This search looks for the strain along [010] under uniaxial stress that gives Si2CN4 (P2_1/m) a band gap of 2.0 eV ± 0.1 eV. The runs are made with r2SCAN in VASP. Before these calculations, all crystal structures had been relaxed with PBEsol. Runs are possible only at -1, 0, +1 and +2 %.

A first calculation at 0 % yields 2.4 eV.

The value is above the target. With one point the direction is unknown. A second run at +2 % gives 2.0 eV. This lies within the tolerance. The search ends after two runs.